To answer at which thickness of a hydrogen-capped film with (0001) faces the band gap of C (P6_3/mmc) reaches 3.013 eV within 0.020 eV, runs with HSE06@PBE in GPAW 26.7.0 are carried out. Before these calculations, all structures were relaxed with r2SCAN. Within this work, runs are possible at 6.2, 8.3, 10.4 and 12.5 Å and at no other settings.

A first run is made at 8.3 Å and gives 3.231 eV.

The value is too high. Which way to move is not yet known from one run, so 12.5 Å is tried next and gives 3.018 eV.

This is within the tolerance, so the search ends here.